In this example we search among 13 point defects in crystals that contain zinc. The goal is a maximum gap near the Fermi level of 4.33 eV, within 0.10 eV. We run r2SCAN+D3(BJ) calculations in the unnamed plane-wave code, one candidate after another. Earlier calculations give the distance to the site's neighbours of each candidate. The table below lists these values.

```
candidate	crystal structure	defect	mean distance to neighbours (Å)
ZnSn3O4	I4mm	Al-doped, cell of 32 atoms	1.808
ZnCuAgSnTe4	I-4	Ti-doped, cell of 32 atoms	2.635
CaZnC2O6	R-3	Al-doped, cell of 40 atoms	1.759
ZnCu2SiS4	Pmn2_1	In-doped, cell of 32 atoms	2.624
ZnAl2O4	spinel	12.5% Se	2.141
Cu2ZnSnS4	I-4	As-doped, cell of 32 atoms	2.506
ZnAg2SiS4	Pc	Se-doped, cell of 32 atoms	2.502
Zn3CdS4	P3m1	Ga-doped, cell of 32 atoms	2.428
ZnGa2O4	spinel	As-doped, cell of 28 atoms	2.123
ZnSnP2	P-4m2	Te-doped, cell of 32 atoms	2.752
BaZn2O3	Immm	10% In	2.150
ZnIn2S4	P6_3mc	Ga-doped, cell of 42 atoms	2.312
Mg3Zn2O5	R-3m	Al-doped, cell of 70 atoms	1.957
```

Earlier results for point defects in crystals that contain zinc show a trend. Those with a larger distance to the site's neighbours mostly have a smaller maximum gap near the Fermi level. We use this to guide our choice. We start with In-doped ZnCu2SiS4. The calculation gives 0.60 eV. The target is higher than this. We move to a crystal with a smaller distance to the site's neighbours. That is Al-doped CaZnC2O6, at 1.759 Å. The result is 4.35 eV. This crystal is the one we wanted. The search ends after two runs.